Finding the biaxial strain in the (001) plane that gives Ga2SbAs (P-4m2) a chosen volume per atom

We want the volume per atom of Ga2SbAs (P-4m2) to come to 24.95 Å³, within 0.06 Å³, and ask which biaxial strain in the (001) plane achieves this. The answer comes from LDA calculations in VASP. Only the settings -2.4, -1.2, 0, +1.2 and +2.4 % are open to calculation, and no values in between can be tried.

Starting at -1.2 %, we find 24.58 Å³. So far the value is too low. Physics gives a clear hint here: stretching a crystal usually gives it more volume. Following that hint, we move to +1.2 % and obtain 25.22 Å³. By a straight-line estimate from the two latest runs, we need about +0.2 %. The closest setting is 0 %, which gives 24.92 Å³. That is close enough to the target of 24.95 Å³, so we stop.